Looking through crystals of space group I-42d for a wanted minimum direct gap

The task is to pick out, from 9 crystals of space group I-42d, a crystal whose minimum direct gap is 1.490 eV within 0.080 eV. Candidates are run one after another with PBE+D3(BJ) in VASP 6.6.1. All crystal structures had first been relaxed with PBE.

The table gives the mean atomic mass of every candidate, already known before the search.

| candidate | mean atomic mass (u) |
|---|---|
| AgBS2 | 46 |
| AlCuTe2 | 86 |
| ZnGeP2 | 50 |
| GaCuTe2 | 97 |
| AuBS2 | 68 |
| GaCuS2 | 49 |
| LiBS2 | 20 |
| LiAgF2 | 38 |
| RbPH2O4 | 23 |

Past results for crystals of space group I-42d: where the mean atomic mass is higher, the minimum direct gap is mostly smaller. Choosing candidates on that basis.

Run 1: AlCuTe2, with a minimum direct gap of 1.025 eV.

Result below target. Next candidate AuBS2, whose mean atomic mass of 68 u is lower. It gives 1.541 eV.

Match found: this is the crystal that was looked for. Search closed.